A target ionisation energy among films with (100) faces

The workflow calculates the ionisation energy of 14 films with (100) faces, one at a time. It stops when a result lies within 0.100 eV of 5.560 eV. The calculations use LDA in GPAW 26.7.0. Structure relaxation was done in a separate step with r2SCAN. The following table lists the band gap of each candidate. These values come from earlier calculations.

\begin{tabular}{lrrr}
\hline
candidate & crystal structure & film & band gap (eV) \\
\hline
CdSeO4(100) & Pmn2\_1 & 13.1 Å & 2.02 \\
AlGa2As3(100) & Imm2 & 10.0 Å & 0.76 \\
Li2SO4(100) & P2\_1/c & 8.1 Å & 5.90 \\
ZnSn2O3(100) & C2/m & 13.3 Å & 1.64 \\
InCl(100) & Cmcm & 8.6 Å & 1.74 \\
Ga2Te5(100) & I4/m & 11.8 Å & 0.93 \\
HfSnO4(100) & Cmmm & 6.8 Å & 1.77 \\
AlIn2As3(100) & I-4m2 & 10.5 Å & 0.74 \\
CdHg4S5(100) & Imm2 & 6.2 Å & 0.94 \\
GeO2(100) & rutile & 6.6 Å & 2.38 \\
Sr2ZrTiO6(100) & I4/m & 11.2 Å & 2.85 \\
BPS4(100) & I-4 & 10.6 Å & 2.08 \\
Bi2O3(100) & P2\_1/c & 10.8 Å & 2.36 \\
SiGe2(100) & C2/m & 17.8 Å, H-capped & 0.82 \\
\hline
\end{tabular}

Earlier results cover films with (100) faces. They show that a larger band gap mostly comes with a higher ionisation energy. The workflow uses this to pick candidates.

1. The first calculation is for HfSnO4(100). The ionisation energy is 8.014 eV.
2. The target is lower than this result. The next choice is AlIn2As3(100), whose band gap is smaller, at 0.74 eV. It gives 5.138 eV.
3. Fitting a straight line to the last two results gives a band gap of about 0.89 eV. Of the candidates left, Ga2Te5(100) is closest, with 0.93 eV. It yields 5.606 eV.

This is the crystal the search was looking for. It was found after three runs.